Finding the biaxial strain in the (110) plane that gives Mg2GeO4 (spinel) the wanted density

At what biaxial strain in the (110) plane does the density of Mg2GeO4 (spinel) come to 4.37 g/cm³, to within 0.01 g/cm³? I looked for it with PET-MAD-S 1.6+D3(BJ), run in UPET 0.3.1. The settings available to me are -1, 0, +1 and +2 %, and nothing in between.

I started at 0 %. That gives 4.43 g/cm³. Right now the value is too high. Since stretching a crystal usually lowers its density, I moved to +1 %. The value there is 4.37 g/cm³. This is close enough to 4.37 g/cm³. The search ends after two runs.